Among 8 crystals with the rock-salt structure, which one has a density of 8.70 g/cm³, within 0.10 g/cm³? LDA calculations in CP2K are run for one candidate at a time. Known mean atomic mass for each candidate:

| candidate | mean atomic mass (u) |
|---|---|
| InN | 64 |
| CdTe | 120 |
| ScP | 38 |
| PbTe | 167 |
| ZnO | 41 |
| ScAs | 60 |
| NiO | 37 |
| GaP | 50 |

In earlier data on crystals with the rock-salt structure, candidates whose mean atomic mass is higher mostly also have a density that is higher. The next pick relies on this. Starting with ScAs gives a density of 5.17 g/cm³. Below the target. A higher mean atomic mass is needed, so PbTe comes next, with 167 u. Its result is 8.68 g/cm³. That matches 8.70 g/cm³. Search done after two runs.